To find a crystal among 8 crystals of space group R32 whose density of states near the Fermi level equals 0.9 states/eV per atom within 0.1 states/eV per atom, we calculated the density of states near the Fermi level candidate by candidate using PBE in VASP. The structures entering the calculations were taken from an earlier relaxation with PBEsol.

Each candidate's mean atomic mass was known beforehand and is given in the table below.

| candidate | mean atomic mass (u) |
|---|---|
| Cr3Mo3Si2 | 62.50 |
| Cr3Mo3Sn2 | 85.16 |
| AlFeO3 | 26.16 |
| Cr3Mo3Ge2 | 73.64 |
| Cr3Ga2Mo3 | 72.91 |
| Ta3Nb3Ge2 | 120.85 |
| VFeO3 | 30.96 |
| VRuO3 | 40.00 |

Among crystals of space group R32, earlier results indicate that a higher mean atomic mass is mostly accompanied by a higher density of states near the Fermi level. This relation was used to select the next candidate. The search started with Cr3Mo3Si2, whose density of states near the Fermi level comes out as 0.6 states/eV per atom. The value falls short of the target, and we therefore selected Ta3Nb3Ge2, whose mean atomic mass of 120.85 u is higher. Its calculation gives 1.2 states/eV per atom. A straight line through the last two results puts the target at a mean atomic mass of about 91.67 u. Of the candidates left, Cr3Mo3Sn2 comes nearest, with 85.16 u. It gives 0.8 states/eV per atom. With agreement within the tolerance, this crystal is the one sought, found after three runs.